# Finding the biaxial strain in the (111) plane at which ZnTe (zinc blende) reaches a given Poisson's ratio

Consider ZnTe (zinc blende). Calculations with PBEsol in Quantum ESPRESSO are used to find the biaxial strain in the (111) plane at which its Poisson's ratio equals 0.2906, to within 0.0008. In this exercise the calculations can be carried out only at the settings -0.5, 0, +0.5 and +1 %, so the answer must be chosen from among these values.

We begin at 0 % and obtain 0.2991. We are above the target and do not yet know the direction to move in, so we calculate at -0.5 % as well and get 0.3045. A straight line through the last two runs reaches the target at about +0.79 %. The nearest available setting is +1 %, and it gives 0.2885. The target therefore lies between the results at 0 % and +1 %, so the next run is at +0.5 %, which lies between them. It gives 0.2925. The target of 0.2906 falls between the results for +0.5 % and +1 %, two neighbouring settings, and neither of these results lies within the tolerance. The nearer is +0.5 %, at 0.2925. If the result changed linearly between the two settings, the target would be reached at about +0.74 %.